### Searching among crystals that contain silicon for a chosen minimum direct gap

The task is to pick, from 12 crystals that contain silicon, a crystal with a minimum direct gap of 0.501 eV within 0.100 eV. We calculate the minimum direct gap with vdW-DF-cx in SIESTA, one candidate at a time.

Earlier calculations provide the mean nearest-neighbour distance of each candidate, and we list these values here.

| candidate | structure | mean nearest-neighbour distance (Å) |
|---|---|---|
| SiSnC2 | P-4m2 | 2.00 |
| Si7Ge | P-4m2 | 2.38 |
| Ba3SiSe | P3m1 | 3.28 |
| ZnSiN2 | Pna2_1 | 1.82 |
| SiGe | P3m1 | 2.41 |
| MgSiP2 | Pna2_1 | 2.33 |
| CrSi2 | P6_222 | 2.47 |
| HfSiC2 | P6_3mc | 1.98 |
| SiC | wurtzite | 1.90 |
| NaSi | C2/c | 2.69 |
| HfNiSi | half-Heusler | 2.49 |
| HfSiO4 | I4_1/amd | 1.72 |

In earlier results for crystals that contain silicon, the mean nearest-neighbour distance and the minimum direct gap mostly move in opposite directions, those with a larger mean nearest-neighbour distance having a smaller minimum direct gap. We follow this trend in choosing. We begin with SiSnC2, which gives 2.026 eV. This is too high, so we turn to a crystal with a larger mean nearest-neighbour distance: SiGe, with 2.41 Å. It gives 0.657 eV. A linear estimate from the last two results suggests a mean nearest-neighbour distance near 2.46 Å. The closest remaining candidate is CrSi2, at 2.47 Å, which yields 0.525 eV. The result agrees with 0.501 eV within the tolerance, so this is the crystal that was sought.